The effective electron mass is calculated with r2SCAN+D3(BJ) in GPAW for one candidate at a time, until one of 9 crystals of two elements gives 0.50 mₑ within 0.01 mₑ.

Earlier calculations give the following values of band gap for the candidates.

<table>
<tr><th>candidate</th><th>structure</th><th>band gap (eV)</th></tr>
<tr><td>BN</td><td>zinc blende</td><td>5.016</td></tr>
<tr><td>BaF2</td><td>fluorite</td><td>7.402</td></tr>
<tr><td>In2O3</td><td>R-3c</td><td>1.861</td></tr>
<tr><td>GaP</td><td>zinc blende</td><td>1.888</td></tr>
<tr><td>SrF2</td><td>fluorite</td><td>7.680</td></tr>
<tr><td>Li2S</td><td>antifluorite</td><td>3.860</td></tr>
<tr><td>CaF2</td><td>fluorite</td><td>8.064</td></tr>
<tr><td>ZnSe</td><td>wurtzite</td><td>2.034</td></tr>
<tr><td>CuI</td><td>zinc blende</td><td>1.697</td></tr>
</table>

For crystals of two elements, earlier calculations indicate that the effective electron mass is mostly larger where the band gap is larger. Candidates are selected with this in mind. For GaP, the first candidate, the effective electron mass comes out as 0.30 mₑ. Since the value is too low, BN is calculated next for its larger band gap of 5.016 eV. The result is 0.37 mₑ. Too low. A larger band gap is chosen next, that of BaF2 (7.402 eV), which yields 0.50 mₑ. With three runs made in total, this crystal is identified as the one sought.